Target volume per atom within crystals of space group Cmc2_1

This search covers 12 crystals of space group Cmc2_1. It seeks a volume per atom of 25.59 Å³ (tolerance 0.50 Å³) and calculates it with PBE in VASP for one candidate at a time. Known mean atomic masses of the candidates:

```
candidate,mean atomic mass (u)
TiPbO4,53
AlIn2N3,50
Al2GaN3,28
ScGa2As3,68
ScB2P3,27
Mg2CdS3,43
In2Te2O,100
KHfO2,62
Si7N,26
Mg2ZnS3,35
TaAl2N3,46
Hg2O,139
```

Earlier results show a pattern for crystals of space group Cmc2_1. Those with a higher mean atomic mass mostly also have a larger volume per atom, which guides the next pick.

First: Mg2ZnS3, with a volume per atom of 22.04 Å³. Below the target. A higher mean atomic mass is tried with TiPbO4 (53 u), which gives 12.84 Å³. This runs against the rule of thumb: TiPbO4 lands further from the target. Mean atomic mass is not the only factor. To bring the value up, In2Te2O follows, whose mean atomic mass of 100 u is higher. Result: 33.61 Å³. The result exceeds the target, so the search moves to a lower mean atomic mass: KHfO2 (62 u) yields 21.45 Å³. On a straight line through the last two points, the target lies near a mean atomic mass of 75 u. ScGa2As3 (68 u) is nearest and yields 25.51 Å³. With this result the search is complete: this crystal meets 25.59 Å³.